# Setting the band gap of ZnS (zinc blende) by biaxial strain in the (111) plane

The goal is the biaxial strain in the (111) plane at which ZnS (zinc blende) has a band gap of 2.433 eV, to within 0.003 eV. Each run uses LDA in SIESTA. Calculations can be done for -1, -0.5, 0, +0.5 and +1 % and for no other setting.

At 0 %, the result is 2.412 eV.

This is too low. With a single run the direction is unknown, so we test -1 % and get 2.431 eV. This meets the target, 2.433 eV, within the tolerance. The search took two runs.